Looking for the biaxial strain in the (10-10) plane that gives CdHgS2 (P3m1) a density of 6.22 g/cm³ (within 0.01 g/cm³). Using PBE in SIESTA. Settings are limited to -3.6, -2.4, -1.2 and 0 %. Other values cannot be run.

First calculation at 0 % gives 6.02 g/cm³.

Value too low at this point. Stretching a crystal usually lowers its density, so we try -2.4 % next. The run gives 6.15 g/cm³.

From a straight line through the last two results: about -3.7 %. Nearest setting, -3.6 %, gives 6.23 g/cm³.

This is within the tolerance of the target. The search ends.